**Searching films that contain carbon for a given electron affinity**

Among 16 films that contain carbon, one with an electron affinity of 3.8 eV is sought, within 0.1 eV. The electron affinity comes from r2SCAN runs in the unnamed code, one candidate after the other. The table lists the band gap of each candidate, taken from earlier calculations.

```
candidate	crystal structure	film	band gap (eV)
Al8SiGeC4(11-20)	–	7 Å, Ge at the surface	0.461
Si5C(100)	I-4m2	5.4 Å, H-capped	0.510
HC2N3(110)	Cmc2_1	11.6 Å	3.373
Hf2CN4(11-20)	P-3m1	5.3 Å	1.890
TiSiC2(11-20)	P3m1	8.0 Å	0.885
Na5LiC6(010)	Imm2	12.1 Å	3.752
GeSn5C4(11-20)	R3m	3.7 Å	0.885
CO2(100)	P4_12_12	6.0 Å	5.451
Si4GeC(110)	P-1	13.8 Å	0.245
CsCSN(100)	Pnma	12.3 Å	4.849
TaC(110)	zinc blende	6.8 Å	0.284
SiSn2C(11-20)	R3m	3.8 Å	0.540
KCaCO3F(11-20)	P-6m2	5.2 Å	4.692
GeSn3C2(11-20)	P3m1	3.8 Å	0.822
LaBC(100)	I4mm	9.9 Å	0.705
Al4C3(11-20)	R-3m	6.6 Å	1.738
```

Earlier results for films that contain carbon show that those with a larger band gap mostly have a smaller electron affinity. This guides the choice of candidate.

1. TaC(110) comes first. Its electron affinity is 4.1 eV.
2. The last result is too high. A larger band gap points to LaBC(100) (0.705 eV), which gives 1.7 eV.
3. The last result is too low. A smaller band gap points to Al8SiGeC4(11-20) (0.461 eV), which gives 3.8 eV.

This crystal meets the target of 3.8 eV, and the search ends after three runs.